This search asks at which biaxial strain in the (001) plane HfO2 (P2_1/c) reaches a minimum direct gap of 4.06 eV, within 0.01 eV. SIESTA with PBE supplies the values. The available runs use -2, -1, 0, +1 and +2 %, and nothing lies in between.

We start at −2 % and obtain 4.15 eV. The search starts at the end of the available range, but the value there is too high. As a result, every remaining candidate lies on one side, and 0 % comes next. It yields 4.02 eV. The last two runs, joined by a straight line, point to about −0.6 %. At −1 %, the nearest available setting, we find 4.08 eV. No available setting meets the target of 4.06 eV. The neighbouring settings −1 % and 0 % bracket it, yet both miss the tolerance. Of the two, −1 % comes closest at 4.08 eV, and a linear interpolation places the target near −0.7 %.